Which of 14 crystals of three elements has a band gap of 0.969 eV, within 0.200 eV? To find out, we calculate the band gap with PBE0 in the unnamed code for one candidate after another. The atomic positions and cell shapes were taken from a prior relaxation with PBE.

The table below gives the mean atomic mass of every candidate, which is known beforehand.

```
candidate  structure  mean atomic mass (u)
Mg3ZnO4       P4/mmm                  25.3
Si4GeC5         P3m1                  24.5
Mg3ZnO4         R-3m                  25.3
Sc3InN4         Cmmm                  38.2
Mg2CdO3        P-3m1                  34.8
ScNbO4          Cmmm                  33.6
In2SbAs        P-4m2                 106.6
ScGa3O6           R3                  35.0
ScTaO4         P-4m2                  48.3
Al2Ga3As5        R3m                  63.8
Sc3AlN4         R-3m                  27.2
Zn2SeS         P-4m2                  60.4
In2SbAs        I-42m                 106.6
In2CS            R3m                  68.4
```

For crystals of three elements, earlier results suggest that a higher mean atomic mass usually comes with a smaller band gap, and the search follows this.

The search begins with ScNbO4, and the result is 4.330 eV.

The value is too high, which points to a higher mean atomic mass. The next choice, In2CS at 68.4 u, yields 0.880 eV.

This crystal meets the target of 0.969 eV, and the search stops after two runs.